Problem: at which pressure does the density of NbGa3 (I4/mmm) reach 8.27 g/cm³, within 0.04 g/cm³? Calculations with PBE in SIESTA answer this. The calculations are restricted to the settings 0, 5, 10 and 15 GPa.

At 0 GPa, the first run yields 7.71 g/cm³.

With the value too low, the next setting is chosen on the side indicated by physics: pressure raises the density. This gives 5 GPa, with the result 8.03 g/cm³.

From the last two runs, a straight line puts the target near 8.8 GPa. Taking the closest setting, 10 GPa, gives 8.27 g/cm³.

The tolerance is met, so no further run is needed.